## The minimum direct gap of crystals that contain germanium and the search for a target value

The task is to find, among 13 crystals that contain germanium, a crystal with a minimum direct gap of 2.4 eV within 0.3 eV. We calculate one candidate after another with GLLB-SC, using GPAW. For the geometry, we rely on a prior relaxation with PBE. The table below lists the known mean atomic mass of each candidate.

| candidate | mean atomic mass (u) |
|---|---|
| Si3GeO8 (Immm) | 23.7 |
| SiGeO4 (P2_1) | 27.5 |
| GeSnO4 (P-4m2) | 42.6 |
| Si3GeSn2N8 (Pm) | 36.2 |
| Si3GeO8 (P-4m2) | 23.7 |
| GeO2 (Pnma) | 34.9 |
| HfGe5N8 (F-43m) | 46.7 |
| SiGe (R3m) | 50.4 |
| SiGe (Pmna) | 50.4 |
| SiGePb2C4 (P3m1) | 70.4 |
| Si2GeSnO8 (P1) | 31.3 |
| GeC (zinc blende) | 42.3 |
| GeSnO3 (Amm2) | 47.9 |

To choose the next candidate, I rely on earlier results for crystals that contain germanium: those with a higher mean atomic mass mostly have a smaller minimum direct gap.

The first candidate is GeC, and its minimum direct gap is 3.9 eV.

Since the last value is too high, the next candidate is SiGe (R3m), with a higher mean atomic mass of 50.4 u. We obtain 0.8 eV.

A straight line through the last two results places the target at a mean atomic mass of about 46.2 u. Of the remaining candidates, HfGe5N8 comes closest (46.7 u), and it gives 2.5 eV.

The result falls within the tolerance, so this is the crystal the search is after.